Problem: find the biaxial strain in the (111) plane at which the volume per atom of GaSb (zinc blende) reaches 28.06 Å³ within 0.08 Å³. The volume per atom is calculated with PBEsol in VASP 6.6.1. Runs can be performed at -1.2, 0, +1.2 and +2.4 %, and at no other setting.

Run 1: at 0 %, result 28.54 Å³. The setting -1.2 % is chosen next, since the value so far is too high and stretching a crystal usually gives it more volume. The calculation at -1.2 % gives 28.02 Å³. With this result the target of 28.06 Å³ is reached within the tolerance, and the search stops.